# Finding a set density among crystals that contain zirconium

Task: among 15 crystals that contain zirconium, find one with a density of 7.191 g/cm³, within 0.100 g/cm³. Method: rev-vdW-DF2. Program: VASP 6.6.1. One candidate per run. The table gives the known mean atomic mass of each candidate.

```
candidate,mean atomic mass (u)
ZrSnS4 (C2/m),56.4
Zr2HfVSe8 (P3m1),87.0
ZrNbVS6 (P3m1),47.5
ZrWS4 (P-6m2),67.2
ZrHfSe4 (P-3m1),97.6
ZrWTe2Se2 (P3m1),114.7
Zr2TeSeS2 (Pm),75.5
ZrMoTe2Se2 (Pm),100.1
ZrReTe2S2 (P-6m2),99.5
Zr2CN (P4/mmm),52.1
ZrHfTeSeS2 (Pm),90.1
ZrHfWSe6 (P3m1),103.0
ZrHf2Te5S (Cm),124.3
Zr2TiTe6 (C2/m),110.7
ZrWO5 (Pmc2_1),50.7
```

Among crystals that contain zirconium, a higher mean atomic mass mostly goes with a higher density, according to earlier results. We use this to choose the next candidate.

ZrHfWSe6 is calculated first. The density is 7.381 g/cm³. The result is too high. Next is a crystal with a lower mean atomic mass: ZrReTe2S2, with 99.5 u. It gives 7.289 g/cm³. This is the crystal we were looking for. No further candidate is needed.